For Ti2Pt3Se10 (P-3m1), we looked for the biaxial strain in the (11-20) plane at which the volume per atom was 20.40 Å³, give or take 0.02 Å³. We ran PBE+D3(BJ) in VASP at one setting after another. We could only run calculations at -1.5, -1, -0.5 and 0 %, so we limited the search to these settings.

The first run, at 0 %, gave 20.57 Å³. We were too high at this stage. Since stretching a crystal usually gives it more volume, we moved to -0.5 %, on the side that should correct this. That run gave 20.41 Å³. Since this was close enough to the target of 20.40 Å³, no further runs were needed.